Candidates: 10 aluminium vacancies. Target defect formation energy: 8.2 eV, within 0.3 eV. Method: r2SCAN in the unnamed plane-wave code, one candidate at a time.

Each candidate has an outward shift of the neighbours from earlier calculations. These are listed below.

```
candidate,crystal structure,defect,mean outward shift of neighbours (Å)
GaAlP2,R3m,"Al vacancy, cell of 27 atoms",0.023
Al3Ru2,I4/mmm,"Al vacancy (next to 6 Al and 8 Ru), cell of 44 atoms",-0.011
ZnAlInO4,R3m,"Al vacancy, cell of 48 atoms",0.292
Al3In,I4/mmm,"Al vacancy (site 1 of 2), cell of 35 atoms",-0.023
Al4GaIn7N12,P3m1,"Al vacancy (site 1 of 2), cell of 23 atoms",0.351
Al2Cu,Cmcm,"Al vacancy (next to 8 Al and 4 Cu), cell of 35 atoms",-0.048
AlNi,R-3m,"Al vacancy, cell of 31 atoms",-0.028
TiAl2Ag,P4/mmm,"Al vacancy, cell of 31 atoms",-0.012
MnAl2O4,spinel,"Al vacancy, cell of 27 atoms",0.249
AlMoB,Cmcm,"Al vacancy, cell of 29 atoms",-0.066
```

The choice is guided by earlier results for aluminium vacancies. There, a larger outward shift of the neighbours usually means a higher defect formation energy.

The opening candidate, the Al vacancy in Al3In, yields 0.2 eV. The value lies below the target. A candidate with a larger outward shift of the neighbours is needed. The Al vacancy in ZnAlInO4, at 0.292 Å, gives 11.7 eV. Too high. The Al vacancy in MnAl2O4, with a smaller outward shift of the neighbours of 0.249 Å, comes next. It yields 8.1 eV. This is the crystal sought. The search ends after three runs.